Worked exercise: using PBEsol in Quantum ESPRESSO, determine the biaxial strain in the (001) plane for which the maximum zone-centre phonon frequency without LO shift of GeO2 (rutile) equals 783.25 cm⁻¹ to within 4.00 cm⁻¹. Runs are available at -2, -1, 0, +1 and +2 % only, so the answer must be sought among these settings.

Starting at 0 %, the result is 816.70 cm⁻¹. This is too high, and a single run cannot tell us which way to go, so a second run is made at +1 %. It gives 798.97 cm⁻¹. Drawing a straight line through the two most recent results, we expect the target near +1.9 %. We therefore run at +2 %, the closest setting to hand, and obtain 782.45 cm⁻¹. This is within the tolerance, so the search stops here.